# Which biaxial strain in the (0001) plane gives BN (P6_3/mmc) the band gap we want?

The task is to find the biaxial strain in the (0001) plane at which BN (P6_3/mmc) has a band gap of 4.78 eV, within 0.01 eV. I use G0W0@PBE in ABINIT for the calculations. The crystal structures come from an earlier relaxation with r2SCAN+rVV10. I can only run the calculations at -0.5, 0, +0.5 and +1 %, so the answer must be picked from these settings.

I begin with 0 %, which yields 4.89 eV. This is too high, and one run does not tell me which way to go. So I make a second run at +0.5 %, which gives 4.84 eV. I fit a straight line to the last two runs and read off about +1.10 %. The run at +1 %, the nearest available setting, gives 4.78 eV. This is within the tolerance of the target, so I stop here after three runs.